Which of the crystals that contain niobium has the wanted volume per atom?

Which of 10 crystals that contain niobium has a volume per atom of 12.232 Å³, within 0.200 Å³? We calculate the volume per atom with RPBE in SIESTA, one candidate at a time.

The table gives the known mean atomic mass of every candidate.

| candidate | structure | mean atomic mass (u) |
|---|---|---|
| NbCrO4 | Cmmm | 34.82 |
| TiNbO4 | Cmmm | 34.13 |
| Na2TaNbO6 | P4/mmm | 41.58 |
| Nb7Ni6 | R-3m | 77.12 |
| NbO2 | P4_2/mnm | 41.63 |
| K2TaNbO6 | R3m | 44.80 |
| NbP | I4_1md | 61.94 |
| Ba3Ti2NbO9 | Cmmm | 49.64 |
| TaNbO5 | Pmn2_1 | 50.55 |
| Ba2YNbO6 | Fm-3m | 55.25 |

For crystals that contain niobium, earlier results suggest that the volume per atom is mostly larger where the mean atomic mass is higher. We use this as a guide.

1. Ba2YNbO6 is the first candidate. Its result is 15.829 Å³.
2. Since the result is above the target, the next candidate should have a lower mean atomic mass. We choose TiNbO4 (34.13 u), which gives 11.563 Å³.
3. We next take NbCrO4, whose mean atomic mass of 34.82 u is closest to the linear estimate of 37.44 u from the last two results. It gives 11.224 Å³.
4. Contrary to the rule of thumb, NbCrO4 takes us away from the target. More than the mean atomic mass is at play, so the search continues. Because the last result is too low, the next choice is NbO2, a crystal with a higher mean atomic mass (41.63 u). It gives 12.186 Å³.

With this result inside the tolerance, the search stops here, after four runs.